Aim: among 13 crystals that contain selenium, find one with a minimum direct gap of 1.5 eV (tolerance 0.1 eV). Each candidate is calculated in turn with r2SCAN, using VASP. All crystal structures had first been relaxed with PBEsol.

Each candidate's mean atomic mass, known beforehand, is listed below.

```
candidate    structure  mean atomic mass (u)
BiSbSe3             Cc                   114
ZnPb2SeS2         P3m1                   104
CdSeO4          Pmn2_1                    43
Sr2MgB2Se6        C2/m                    63
CuBSe2           I-42d                    58
Pb4TeSe2S         Pmm2                   143
Zn3CdHgSe5        Imm2                    90
Pb5SeS4           R-3m                   124
Al3GaSe6           R-3                    62
Mg2ZnCd4Se7        R3m                    80
RbAuSe            Cmcm                   120
AlAgSeS             Cc                    61
Mg6Te3Se2S          Pm                    60
```

Earlier results for crystals that contain selenium show that those with a higher mean atomic mass mostly have a smaller minimum direct gap. Used this to choose the next candidate.

Began with AlAgSeS and got 2.1 eV. Since the last result is too high, tried Mg2ZnCd4Se7 (a higher mean atomic mass, 80 u) and got 1.5 eV. This crystal meets the target of 1.5 eV. Search ended after two runs.